Searching crystals that contain gallium for a chosen minimum direct gap

Here the question is which of 13 crystals that contain gallium reaches a minimum direct gap of 0.853 eV, within 0.200 eV. We answer it by calculating one candidate after another with HSE06@PBE in GPAW 26.7.0. The crystal structures rest on a relaxation with r2SCAN, carried out before the present calculations.

The table below lists the mean atomic mass of each candidate, which is already known.

```
candidate,structure,mean atomic mass (u)
GaBAs2,Cm,57.6
Ga4Br7,R-3m,76.2
Ga3AsP2O12,C2,29.9
Ga4As3F3,Cm,56.1
Li3Al2GaO6,C2/m,20.0
Al4Ga2AsP5,Cm,39.8
Al2Ga2SiO8,C2/m,26.9
AlGaS3,C2/m,38.6
GaAlSb2,R3m,85.1
GaInH6N2F6,Cm,20.8
Al2Ga3Sb5,Imm2,87.2
AlGa3In2N6,P31m,45.8
Ga2S3,R-3,47.1
```

For crystals that contain gallium, earlier results link a higher mean atomic mass to a smaller minimum direct gap in most cases, and the search relies on this link. The first candidate is Al4Ga2AsP5, and its minimum direct gap is 2.351 eV. The value lies above the target, and GaBAs2, with a higher mean atomic mass of 57.6 u, comes next. The calculation yields 1.008 eV. This crystal fits the target of 0.853 eV, and the search concludes after two runs in total.